### A wanted volume per atom for KCo2Hg9 (P6/mmm) by adjusting the strain along [1-100] under uniaxial stress

Sought: the strain along [1-100] under uniaxial stress that brings the volume per atom of KCo2Hg9 (P6/mmm) to 25.023 Å³, within 0.010 Å³. Each run uses PET-OMat-S in UPET. Only the settings -2, -1, 0, +1 and +2 % are available for calculation, and no values in between can be run.

At 0 %, the first calculation gives 25.054 Å³. It is known that stretching a crystal usually gives it more volume. Because the current value is too high, the next run used -2 % and obtained 24.969 Å³. Drawing a straight line through the last two results puts the target near -0.7 %. The run at -1 %, the nearest setting, gives 25.002 Å³. No available setting meets the tolerance. The target of 25.023 Å³ falls between the results of the adjacent settings -1 % and 0 %, with -1 % the closer at 25.002 Å³. By linear interpolation the target would be reached at about -0.6 %.